Search for a density target among crystals that contain sulfur

Target: density = 2.1 g/cm³ ± 0.1 g/cm³. Candidates: 11 crystals that contain sulfur. Method: rev-vdW-DF2 in VASP, one candidate per run. The mean atomic mass of each candidate, known beforehand, is given in the table.

| candidate | structure | mean atomic mass (u) |
|---|---|---|
| CrGaS2Br2 | Pmm2 | 58 |
| Re2SeS3 | P-6m2 | 91 |
| Cd2Sn2Se3S | Pm | 91 |
| NbWSe2S2 | Pm | 83 |
| Ge2Pb2Se3S3 | C2/m | 89 |
| ReSnSeS3 | P3m1 | 80 |
| Zr2HfVS8 | P3m1 | 56 |
| AlPS4 | I222 | 31 |
| Mo4Te5SeS2 | Cm | 97 |
| Nb4TeS7 | P3m1 | 60 |
| TiWMo2S8 | Pmm2 | 57 |

Among crystals that contain sulfur, a higher mean atomic mass has in earlier results mostly gone with a higher density. The choice of candidates follows this rule.

Starting with Cd2Sn2Se3S, the calculated density is 6.2 g/cm³. The result exceeds the target. The next candidate has a lower mean atomic mass: AlPS4 (31 u), giving 2.1 g/cm³. This is the crystal sought. The search is complete after two runs.